### In search of the right share of Al replaced by Ga: the mean nearest-neighbour distance of AlF3 (ReO3 type)

The aim here is to find the share of Al replaced by Ga at which AlF3 (ReO3 type) attains a mean nearest-neighbour distance of 1.89 Å, to within 0.01 Å. The answer comes from calculations with PBEsol, run in VASP 6.6.1. Within this study, a crystal can be computed at 0, 33.3, 66.7 and 100 % only.

The search begins at 0 %, where the result is 1.80 Å. With the extreme setting of the first run giving too low a result, every remaining candidate lay on a single side of it. Of these, 33.3 % was tried next, and the calculation returned 1.81 Å. The last step went the right way but not far enough, so the next run is at 100 %, further on. It gives 1.89 Å. The value is acceptably close to 1.89 Å, and no further runs are required.

For reference, all of the runs discussed so far are collected in the following table, in the sequence in which they were made.

| share replaced (%) | mean nearest-neighbour distance (Å) |
|---|---|
| 0 | 1.80 |
| 33.3 | 1.81 |
| 100 | 1.89 |